This workflow searches 8 crystals that contain aluminium for a mean nearest-neighbour distance of 2.553 Å, accepting results within 0.030 Å. Each candidate is calculated in turn with PBE in VASP 6.6.1.

The candidates, with their known values of mean atomic mass, are as follows.

```
candidate           mean atomic mass (u)
ZrAl2PbO6 (P4/mmm)                  44.8
Al3GaP2N2 (Cmc2_1)                  30.1
Al2In3P5 (R3m)                      55.3
LuYAl2O6 (Imm2)                     41.4
AlSn2 (I4/mmm)                      88.1
Al5GaAs6 (P3m1)                     54.5
Al3Ga2Sb5 (Cm)                      82.9
YAlGa2N4 (P-42m)                    38.9
```

Earlier results for crystals that contain aluminium show that those with a higher mean atomic mass mostly have a larger mean nearest-neighbour distance, and this guides the choice of the next candidate. The search starts with AlSn2. Its mean nearest-neighbour distance comes out at 3.062 Å. Since the value is too high, Al2In3P5 is tried next because of its lower mean atomic mass of 55.3 u. Its result is 2.454 Å. The last result is short of the target, so the search moves to Al3Ga2Sb5, which has a higher mean atomic mass (82.9 u). It returns 2.694 Å. The search ends here without a match. On the basis of the results so far and the rule guiding the search, the wanted crystal should have a mean atomic mass between 55.3 u and 82.9 u, but none of the candidates not yet calculated falls in that range. The closest result was that of Al2In3P5, at 2.454 Å.